A search over the pressure for a target Fermi velocity of ScCu2 (I4/mmm)

At which pressure does ScCu2 (I4/mmm) attain a Fermi velocity of 5.04 ×10⁵ m/s within 0.01 ×10⁵ m/s? I address this question with PBE in Elk. The geometries come from an earlier relaxation with PBEsol, not from the method used for the properties. For this question I was limited to 0, 2.5, 5 and 10 GPa.

A first calculation at 0 GPa results in 5.00 ×10⁵ m/s. I began at an extreme of the setting range and obtained a value below the target. That left settings on one side only, and I continued with 5 GPa, which yielded 5.07 ×10⁵ m/s. A straight line through the last two runs reaches the target at about 2.9 GPa. The nearest available setting is 2.5 GPa, which gives 5.04 ×10⁵ m/s. The result agrees with 5.04 ×10⁵ m/s within the tolerance, which concluded the search. In total I made three runs.

The following table collects these runs in the order I made them.

| pressure (GPa) | mean Fermi velocity (×10⁵ m/s) |
|---|---|
| 0 | 5.00 |
| 5 | 5.07 |
| 2.5 | 5.04 |